Tuning the band gap of ZrTiO4 (I-4m2) by biaxial strain in the (001) plane

This memo records a search for the biaxial strain in the (001) plane at which ZrTiO4 (I-4m2) reaches a band gap of 3.730 eV, give or take 0.010 eV. All runs use HSE06 in the unnamed plane-wave code. Structural relaxation was done separately, with LDA, before the calculations reported here. Runs are available only at -1, 0, +1 and +2 %.

Starting point: 0 %, with a result of 3.826 eV. Too high. A single run gives no direction, so I added a run at +1 % and got 3.728 eV. That meets the target within tolerance. I ended the search after two runs. For exactly 3.730 eV, interpolation between the runs gives roughly +0.98 %.